# Determination of the share of Al replaced by Ga at which AlBPN (P-6m2) attains a target lattice parameter a

The question addressed was at which share of Al replaced by Ga the lattice parameter a of AlBPN (P-6m2) attains 3.193 Å, within 0.002 Å. It was answered by r2SCAN+rVV10 calculations performed with VASP 6.6.1. No runs can be carried out except at 0, 33.3, 66.7 and 100 %.

The search was started at 0 %. The result was 3.152 Å. A value below the target was obtained in the first run, which used a setting at one end of the range. The search is therefore continued on the one remaining side, with 33.3 %. The result is 3.166 Å.

The last two results, joined by a straight line, place the target at about 98 %. At 100 %, the nearest setting available, 3.193 Å was obtained. The target of 3.193 Å is thus met within the tolerance, and the search is ended after three runs.